### Finding a crystal with a chosen shear modulus among crystals of four elements

Among 13 crystals of four elements, we want the one that reaches a shear modulus of 47 GPa, within 3 GPa. We compute the shear modulus with SevenNet-l3i5 in SevenNet 0.13.0, one crystal after another.

Earlier calculations tell us the volume per atom of all the candidates. Let us write them down.

| candidate | volume per atom (Å³) |
|---|---|
| HfTiCN (P3m1) | 11.206 |
| NiPd3Pt2Si3 (Amm2) | 14.102 |
| In6As4PN (Pmm2) | 26.259 |
| Ba3SrMn4O12 (P-3m1) | 13.211 |
| Mg3AlInO6 (R3m) | 11.820 |
| HfTiSbP (P3m1) | 19.476 |
| Mn3FeRu2As3 (Amm2) | 14.238 |
| Nb2AlCo7Mo3 (R3m) | 12.942 |
| Al5Cu2Ag2Rh (Cm) | 15.897 |
| Hf3SiGe2N8 (C2/m) | 11.578 |
| ZrWMo2N4 (P-3m1) | 10.819 |
| TiV2MoN4 (P-3m1) | 9.519 |
| AlNiCuIr (R3m) | 12.614 |

Earlier results for crystals of four elements show that those with a larger volume per atom mostly have a lower shear modulus. We use that to pick which candidate to try. Our first calculation, for TiV2MoN4, gives a shear modulus of 69 GPa. Too high. We move to a larger volume per atom and take Nb2AlCo7Mo3, whose volume per atom is 12.942 Å³. It gives 75 GPa. The result for Nb2AlCo7Mo3 moves away from the target, against the rule of thumb, so volume per atom is not all that matters. We keep searching. Since we're above the target, we try Al5Cu2Ag2Rh, with its larger volume per atom of 15.897 Å³. It gives 32 GPa. We take a linear estimate through the last two results: a volume per atom of about 14.866 Å³. The best match left is Mn3FeRu2As3, at 14.238 Å³, which gives 48 GPa. That is the one we want, so we stop the search after four runs.